This section finds the biaxial strain in the (001) plane giving ZnSiN2 (P2_1/c) a volume per atom of 10.95 Å³, within 0.01 Å³, using PBE calculations in GPAW 26.7.0. The permitted settings are -1.5, -1, -0.5 and 0 %. No other values can be requested.

The first run, at 0 %, gives 11.18 Å³. The current value is too high. Since stretching a crystal usually gives it more volume, the next setting is -0.5 %, which gives 11.10 Å³. From the last two points, a straight line predicts the target at about -1.44 %. Running at -1.5 %, the nearest available value, gives 10.95 Å³. That lies within the tolerance, so no further runs are made.

The following table lists every run described above, in order of execution.

| strain (%) | volume per atom (Å³) |
|---|---|
| 0 | 11.18 |
| -0.5 | 11.10 |
| -1.5 | 10.95 |